We want a crystal among 11 crystals that contain tin whose mean nearest-neighbour distance is 2.019 Å to within 0.040 Å. Each candidate is calculated separately with r2SCAN in VASP 6.6.1.

The mean atomic mass of each candidate is known in advance and given below.

```
candidate	mean atomic mass (u)
Si3Sn3N8 (P-6)	39
SiSnC2 (R3m)	43
K2SnBr6 (Fm-3m)	75
V4GeSnC4 (P3m1)	44
Si3Ge9Sn4 (P3m1)	76
Pd4Si3Sn2 (Amm2)	83
Si4GeSn3 (Cm)	68
SiSnC2 (P6_3mc)	43
NiSn4 (Ccce)	107
Cu2ZnSnS4 (Ama2)	55
CdSn2Pb3Te6 (Cmmm)	145
```

Earlier results for crystals that contain tin show that those with a higher mean atomic mass mostly have a larger mean nearest-neighbour distance. This guides the choice.

The first calculation, for Pd4Si3Sn2, gives a mean nearest-neighbour distance of 2.451 Å. This is too high, so the next candidate has a lower mean atomic mass: Cu2ZnSnS4, at 55 u. It gives 2.302 Å. The value is too high. Moving to a lower mean atomic mass, we take Si3Sn3N8, whose mean atomic mass is 39 u, and obtain 1.817 Å. Drawing a straight line through the last two points gives a mean atomic mass of about 46 u for the target. V4GeSnC4, with 44 u, is the nearest remaining candidate and gives 2.030 Å. The result meets the target, so this crystal ends the search.